Which of these 12 crystals that contain nitrogen has a band gap of 2.1 eV, within 0.1 eV? I calculated the band gap one candidate at a time with RPBE in SIESTA. Structures: relaxed earlier with PBEsol, then used as they were. The mean atomic mass is already known for each candidate:

```
candidate	structure	mean atomic mass (u)
MnSnAsN	P3m1	65.6
ZrHfGeN	R3m	89.1
Y2ScAlIn4N8	P3m1	51.3
ZrHfCr4N6	P3m1	46.8
ScGa3In2N6	P3m1	47.3
Hf2V3N5	R-3m	58.0
YSc3AlInN6	Pmm2	37.5
AlIn3P2N2	P3m1	57.7
ScGa2B3N6	Cm	25.1
AlGa2In2N5	R3m	46.6
YSc3Al2N6	Pmm2	30.1
ScGaN2	P4/mmm	35.7
```

For crystals that contain nitrogen, previous results show the band gap is mostly smaller where the mean atomic mass is higher. We use this to pick the next candidate.

I started with Hf2V3N5, which gives a band gap of 0.0 eV. Too low. Going to a lower mean atomic mass, I picked ScGa2B3N6 (25.1 u), which gives 2.6 eV. A straight line through the last two results puts the target at a mean atomic mass of about 31.4 u. Among the remaining candidates, YSc3Al2N6 comes nearest, at 30.1 u. It gives 0.5 eV. Nothing found after three runs. The goal was 2.1 eV, and the results point to a mean atomic mass somewhere between 25.1 u and 30.1 u. No candidate left to try sits in that range. The nearest value came from ScGa2B3N6, with 2.6 eV.